**Search among crystals that contain antimony for a target band gap**

Calculations with r2SCAN in the unnamed code are made for one candidate after another, to find which of 11 crystals that contain antimony has a band gap of 0.20 eV within 0.04 eV.

For each candidate, previous calculations provide the mean nearest-neighbour distance, as shown below.

```
candidate,mean nearest-neighbour distance (Å)
RbLuAg8Sb4 (C2/m),2.8786
V2MnCoSb2 (R3m),2.4533
Pb2BiSb3S6O6 (P1),2.2216
Al4SbAsP2 (R3m),2.4234
YSb2BrO4 (P4/mmm),2.3410
Pb3Sb (Pmmm),3.4912
SbAsO4 (Pnna),1.8811
AlGaInSb3 (Cm),2.6878
In6BiSb5 (P-4m2),2.8490
Y4Sb2Se3 (P-43m),2.8880
Ga4BiSbAs2 (Pmm2),2.5447
```

Among crystals that contain antimony, a larger mean nearest-neighbour distance has in earlier results mostly gone with a smaller band gap. The search makes use of this. The search begins with Al4SbAsP2. Its band gap is calculated as 0.62 eV. As the value is above the target, AlGaInSb3 is tried next, having a larger mean nearest-neighbour distance (2.6878 Å). It yields 0.68 eV. The result for AlGaInSb3 does not follow the rule of thumb and lies further from the target. Factors other than the mean nearest-neighbour distance must matter, so the search is continued. Since the result is too high, Y4Sb2Se3 is chosen next for its larger mean nearest-neighbour distance of 2.8880 Å. The result is 0.21 eV. This crystal is the one sought, and the search ends here.